### Search for a given Debye temperature among crystals of space group R-3m that contain oxygen

To find which of 15 crystals of space group R-3m that contain oxygen came to a Debye temperature of 429.0 K, within 20.0 K, candidates were calculated singly in MACE 0.3.16 with MACE-MPA-0. The candidates are listed below with their known mean atomic mass.

| candidate | mean atomic mass (u) |
|---|---|
| RbLi6BiO6 | 31 |
| Ti3Cd2O8 | 38 |
| AuPO2 | 65 |
| ZnPtO2 | 73 |
| HfGeO4 | 53 |
| ZrGeO4 | 38 |
| LiAsO2 | 28 |
| LiSbO2 | 40 |
| Mg3ZnGe2O8 | 29 |
| Hf5CO4 | 97 |
| Mg3ZnO4 | 25 |
| Sc3Zn2InO8 | 36 |
| Hf8BN3O4 | 97 |
| RbKSn2O3 | 59 |
| Mg6CdO7 | 26 |

The search was guided by a trend seen earlier for crystals of space group R-3m that contain oxygen: where the mean atomic mass was higher, the Debye temperature was mostly lower.

For the first candidate, Mg3ZnGe2O8, the result was 647.1 K. A candidate with a higher mean atomic mass was needed because the result was too high. RbKSn2O3, with 59 u, gave 227.5 K. A straight line through the last two results put the target at a mean atomic mass of about 45 u. Of the remaining candidates, LiSbO2 came nearest, at 40 u, and it gave 266.1 K. Too low. The search moved to a lower mean atomic mass and chose RbLi6BiO6, at 31 u, which gave 503.8 K. Drawing a straight line through the previous two results pointed to a mean atomic mass of about 34 u. Among those left, Sc3Zn2InO8 (36 u) was closest. Its result was 523.0 K. Contrary to the rule of thumb, Sc3Zn2InO8 gave a value further from the target. The mean atomic mass alone did not decide the outcome. To bring the value down, Ti3Cd2O8 was calculated next, its mean atomic mass being 38 u and thus higher. The result was 442.6 K. The search ended here, since this was the crystal that had been sought.